Screening crystals of space group Cm for a chosen minimum direct gap

With mBJ in VASP, the minimum direct gap of 11 crystals of space group Cm is calculated in turn to find one within 0.20 eV of 3.80 eV. These calculations use structures previously relaxed with r2SCAN.

The candidates and their known mean atomic mass are as follows:

| candidate | mean atomic mass (u) |
|---|---|
| Bi3SbTe5Se | 147 |
| AlGaIn2O6 | 42 |
| Sc2AlGaSe6 | 66 |
| NbVO5 | 32 |
| Al3InO6 | 29 |
| AlGa7N8 | 39 |
| Y2SiGeO7 | 36 |
| GaInH6N2F6 | 21 |
| Ga2Cd3SnO8 | 52 |
| Mg2TiSiO6 | 22 |
| AlGa5As6 | 69 |

Among crystals of space group Cm, a higher mean atomic mass mostly goes with lower values of minimum direct gap, according to earlier results. The search uses this.

For Ga2Cd3SnO8, the first candidate, the minimum direct gap is 1.74 eV. The value is too low, so GaInH6N2F6 is tried next for its lower mean atomic mass of 21 u. It gives 7.85 eV. Through the last two results, a straight line meets the target near a mean atomic mass of 42 u. AlGaIn2O6, with 42 u, is closest of those left and gives 3.86 eV. The search therefore ends here with the crystal sought.